## Setting the mean nearest-neighbour distance of BaSn2PbO6 (Amm2) by varying the biaxial strain in the (001) plane

Using PET-OMat-S in UPET, we search for the biaxial strain in the (001) plane at which the mean nearest-neighbour distance of BaSn2PbO6 (Amm2) equals 2.182 Å, give or take 0.002 Å. Calculations are available only at -1.6, -0.8, 0, +0.8 and +1.6 %, so the answer has to be one of these settings.

The first run, at 0 %, gives 2.191 Å. Because stretching a crystal usually moves its atoms apart and the current value is too high, the search moves to -1.6 %. The result there is 2.177 Å. Fitting a straight line to the last two runs puts the target at about -1.03 %. We take -0.8 %, as close as we can get, and find 2.185 Å. Here the search finds no suitable setting. 2.182 Å falls between the results of -1.6 % and -0.8 %, two neighbouring settings, and both lie outside the tolerance. The closest result is that of -0.8 %, namely 2.185 Å, and a linear interpolation suggests -1.10 %.

For reference, the table below gathers all the runs, in the order in which they were made.

```
strain (%)  mean nearest-neighbour distance (Å)
0                                         2.191
-1.6                                      2.177
-0.8                                      2.185
```